The search covers 14 crystals that contain cobalt, with a target degree of spin polarisation near the Fermi level of 51 % and a tolerance of 4 %. The degree of spin polarisation near the Fermi level of one candidate at a time is calculated with LDA in SIESTA. The geometries used here had been relaxed with r2SCAN.

For every candidate, the mean atomic mass is known in advance, as listed here.

```
candidate              mean atomic mass (u)
CoNi2Ir3Si3 (P3m1)                    93.03
AlCoAg (half-Heusler)                 64.59
CoNiPd4Sn2 (Pmmm)                     97.59
Co3C (R-3c)                           47.20
CoRu7 (P-6m2)                         95.80
ZrCoF6 (Fm-3m)                        33.02
Sr2CoWO6 (I4/m)                       51.40
MnCoPtGe (F-43m)                      95.40
HfCoIrSi2 (Cmme)                      97.16
CoPtMo2 (P3m1)                       111.48
MnCoRhGe (F-43m)                      72.35
CoCu2PbSe4 (I-42m)                    88.64
Co6NiPt (Pmm2)                        75.92
CoCu8 (I4/mmm)                        63.03
```

In earlier results for crystals that contain cobalt, the degree of spin polarisation near the Fermi level is mostly lower when the mean atomic mass is higher. This relation is used to select the next candidate. Candidate 1 is CoCu2PbSe4, and the result is 27 %. The result is too low. The next candidate, MnCoRhGe, has a lower mean atomic mass (72.35 u) and gives 54 %. This matches the target within the tolerance, so this crystal is the one sought.